A target Young's modulus among crystals of three elements

Among 12 crystals of three elements, we seek one with a Young's modulus of 375.9 GPa within 10.0 GPa. The calculations use optB88-vdW as implemented in CP2K, one candidate at a time.

For each candidate, the mean nearest-neighbour distance is known from previous calculations. These values are shown below.

| candidate | structure | mean nearest-neighbour distance (Å) |
|---|---|---|
| Na2ClF | P4/mmm | 2.622 |
| LaTlSe2 | R-3m | 3.124 |
| HfSnS4 | P-3m1 | 2.587 |
| HfPbO3 | cubic perovskite | 2.239 |
| WMoTe4 | P-6m2 | 2.768 |
| TiTaC2 | P4/mmm | 2.201 |
| SnPbO3 | cubic perovskite | 2.245 |
| AuSnAs | C2 | 2.604 |
| PbZrO3 | cubic perovskite | 2.267 |
| HfVN2 | P-6m2 | 2.148 |
| CdPbAs2 | I-42d | 2.718 |
| Bi2Te2Se | R-3m | 3.118 |

The choice of candidates follows a trend in earlier results for crystals of three elements. There, a larger mean nearest-neighbour distance mostly comes with a lower Young's modulus.

1. Na2ClF is calculated first. The result is 53.1 GPa.
2. The result undershoots. A smaller mean nearest-neighbour distance should help, so we take HfVN2 (2.148 Å). It returns 371.0 GPa.

This lies within the tolerance, so this crystal is the one looked for.